Which strain along [100] under uniaxial stress gives Sc2AlIn3N6 (Pm) an effective electron mass of 0.47 mₑ, to within 0.01 mₑ? PBEsol runs in SIESTA 5.4.2 settle this. Structures had been relaxed with r2SCAN before these calculations. Only the settings -2, -1, 0, +1 and +2 % are available for runs.

The search starts at -1 %, which gives 0.44 mₑ.

The result falls short of the target. A second run, at -2 %, shows the direction and gives 0.47 mₑ.

That is within the tolerance. The search stops here, after two runs.